YB2 (P6/mmm): share of Y replaced by Zr required for a specified mean nearest-neighbour distance

Target: a mean nearest-neighbour distance of 2.1728 Å for YB2 (P6/mmm), within 0.0050 Å. Setting varied: share of Y replaced by Zr. Each run is calculated with PBE in Quantum ESPRESSO 7.5. Calculations can be performed at 0, 25, 50, 75 and 100 % only.

The initial run is made at 100 % and gives 2.0687 Å.
Only settings on one side of the first run remain, since that run sat at the end of the range and fell below the target. Running 50 % gives 2.0916 Å.
The last step was in the right direction but short of the target. The run at 25 % yields 2.1268 Å.
The direction was right, the step too small. Continuing to 0 % gives 2.1709 Å.
That lies within the tolerance, which ends the search.